Which of 15 crystals of three elements has a maximum zone-centre phonon frequency without LO shift of 580.35 cm⁻¹, within 10.00 cm⁻¹? Candidates are calculated one by one, using PBE+D3 in CP2K 2026.2. Earlier calculations give the following values of mean nearest-neighbour distance for the candidates.

\begin{tabular}{lrr}
\hline
candidate & structure & mean nearest-neighbour distance (Å) \\
\hline
LiSbSe2 & R-3m & 2.83 \\
LiAgH2 & R-3m & 1.77 \\
LuBiO3 & P3m1 & 2.30 \\
GaInSe2 & P6\_3mc & 2.58 \\
LiSbS2 & R-3m & 2.71 \\
AgInTe2 & I-42d & 2.79 \\
Ga3SbAs2 & I-4m2 & 2.53 \\
Al3AsP2 & P3m1 & 2.39 \\
SnPbO2 & P4mm & 2.29 \\
In2AsP & R3m & 2.60 \\
Hg3SeS2 & C2 & 2.44 \\
GaInSb2 & P3m1 & 2.74 \\
SnPbCl6 & R3 & 2.55 \\
GaIn2As3 & Imm2 & 2.54 \\
GaAlSb2 & P3m1 & 2.68 \\
\hline
\end{tabular}

In crystals of three elements, earlier calculations show the maximum zone-centre phonon frequency without LO shift tending to be lower when the mean nearest-neighbour distance is larger. Candidates are chosen with this in mind.

LiSbS2 was calculated first and gives 294.23 cm⁻¹.

Next comes Hg3SeS2, chosen for its smaller mean nearest-neighbour distance of 2.44 Å because the last result was too low, and it yields 322.67 cm⁻¹.

The value falls short of the target. We therefore moved to SnPbO2, whose mean nearest-neighbour distance is smaller at 2.29 Å, and obtained 429.01 cm⁻¹.

This is below the target, so a crystal with a smaller mean nearest-neighbour distance was chosen next: LiAgH2, whose mean nearest-neighbour distance is 1.77 Å. It gives 1673.36 cm⁻¹.

Outcome: no match found. The guiding rule, taken together with the results so far, places the mean nearest-neighbour distance of the required crystal between 1.77 Å and 2.29 Å. No untried candidate lies in that interval. Closest result recorded: SnPbO2, with 429.01 cm⁻¹.